# Finding a crystal with a chosen transverse speed of sound among crystals that contain tin

The task is to find, among 13 crystals that contain tin, a crystal with a transverse speed of sound of 2.81 km/s, to within 0.07 km/s. Each candidate is calculated separately with SevenNet-0 in SevenNet 0.13.0.

We start from values found in earlier calculations. The following table gives the mean nearest-neighbour distance for each candidate.

| candidate | mean nearest-neighbour distance (Å) |
|---|---|
| ZnSnBi2O6 (R3) | 2.116 |
| Cu2AgSn (Amm2) | 2.740 |
| SnPb4Se3S2 (R-3m) | 3.029 |
| MgGeSnO5 (Amm2) | 1.960 |
| LiSn2BiO6 (R3) | 2.116 |
| GeSn3F8 (C2) | 2.073 |
| Si3Ge2SnC2 (Pm) | 2.050 |
| Cu2AuPd6Sn3 (Pmmm) | 2.771 |
| Sn4TeSeS2 (P2/m) | 2.957 |
| MgZnSn2O6 (R3) | 2.063 |
| SrSn3Te4 (Pm-3m) | 3.279 |
| NiRuSn8 (I-4c2) | 2.749 |
| Li4Mg2Sn2SeS7 (P1) | 2.444 |

In earlier results for crystals that contain tin, crystals with a larger mean nearest-neighbour distance mostly show a lower transverse speed of sound. The choice of candidate follows this trend. We start the search with GeSn3F8 and obtain 1.13 km/s. That is too low, so next we pick a crystal with a smaller mean nearest-neighbour distance: MgGeSnO5, at 1.960 Å. It gives 3.49 km/s. A straight line through the last two results puts the target at a mean nearest-neighbour distance of about 1.993 Å. Of the crystals left, Si3Ge2SnC2 comes nearest, with 2.050 Å. It gives 2.82 km/s. That value is near enough to the target, and we stop here with this crystal.